I need the strain along [100] under uniaxial stress at which Na2CuP (Cmcm) has a density of 3.00 g/cm³, with a tolerance of 0.01 g/cm³. To find it I ran PBEsol calculations in VASP at several settings. Runs are available only at -1.2, 0, +1.2 and +2.4 %.

The first run, at +2.4 %, gives 2.97 g/cm³.

Status: the value is too low. From physics, stretching a crystal usually lowers its density. I therefore ran +1.2 % next, which returned 3.00 g/cm³.

That is within tolerance, so I stopped there.